Tuning the density of ZnIn2Se4 (Aem2) by biaxial strain in the (001) plane

The question is which biaxial strain in the (001) plane gives ZnIn2Se4 (Aem2) a density of 5.35 g/cm³, allowing a deviation of 0.01 g/cm³. I answer it with UPET, at the PET-MAD-S 1.6 level. The available settings are limited to -2.4, -1.2, 0, +1.2 and +2.4 %. No other settings can be run.

The first run, at 0 %, gives 5.29 g/cm³. With the value too low at this point, I use the fact that stretching a crystal usually lowers its density. Accordingly I run -1.2 % next, which gives 5.35 g/cm³. This result lies close enough to 5.35 g/cm³, and the search ends after two runs.